The aim is to find the pressure at which the lattice parameter a of Nb2ZnSe6 (P4_2/mnm) reaches 6.0326 Å within 0.0080 Å. Each run uses PBEsol in CP2K. Only the settings 0, 2, 4, 6 and 8 GPa are available for calculation.

A first calculation at 6 GPa gives 6.0150 Å.

The search has so far given a value that is too low. We used the fact that pressure usually shortens the lattice parameters to choose the next setting. That setting is 4 GPa. The result is 6.0561 Å.

The search stops at the neighbouring settings 4 GPa and 6 GPa. The target of 6.0326 Å lies between the two results. Neither of them is within the tolerance. We report 6 GPa as the closest, with 6.0150 Å. A straight-line estimate between the two gives about 5.1 GPa.